The question was which of 11 crystals of three elements has a minimum direct gap of 0.8 eV, within 0.2 eV. We calculated the minimum direct gap for one candidate at a time with optB86b-vdW in VASP. The crystal structures had been relaxed with r2SCAN before these calculations. The table below gives the known mean atomic mass of each candidate.

```
candidate,structure,mean atomic mass (u)
SrMoO4,I4_1/a,41.26
BiVO4,I4_1/a,53.99
In2TeS2,I4_1md,84.27
Si5SnC6,P3m1,27.60
Si5SnC6,Cm,27.60
WPbO4,P2_13,75.84
GaHO2,Pmn2_1,25.68
Sn2SeS3,Imm2,68.76
Rb2SiF6,Fm-3m,34.78
Mg2SnS3,P-3m1,43.92
ZnCdTe2,P3m1,108.25
```

Earlier results for crystals of three elements showed that those with a higher mean atomic mass mostly have a smaller minimum direct gap. This guided the choice of candidates. We started with BiVO4, which gave 2.2 eV. Since the result was too high, we chose WPbO4, with a higher mean atomic mass (75.84 u). Its result was 4.5 eV. Against the rule of thumb, WPbO4 took the result further from the target. The mean atomic mass alone did not decide it, and we continued. Since the result was too high, we chose ZnCdTe2, with a higher mean atomic mass (108.25 u). Its result was 0.6 eV. The result was within the tolerance, and the search ended with this crystal.